# Finding the biaxial strain in its plane that gives WSeS (single layer) a specified mean nearest-neighbour distance

This problem asks for the biaxial strain in its plane that brings the mean nearest-neighbour distance of WSeS (single layer) to 2.456 Å, within 0.001 Å. Each run is a PBEsol calculation in VASP 6.6.1. The settings for which runs can be made are limited to -2, -1, 0, +1 and +2 %. Values between or beyond these cannot be calculated.

Starting at 0 %, the calculation gives 2.443 Å. It is known that stretching a crystal usually moves its atoms apart. As the value so far is too low, the next setting lies on the side this indicates, and the run at +1 % gives 2.450 Å. A linear estimate from the last two results places the target at about +1.9 %. The closest setting available, +2 %, gives 2.456 Å. The result agrees with the target of 2.456 Å within the tolerance, so the search is complete after three runs.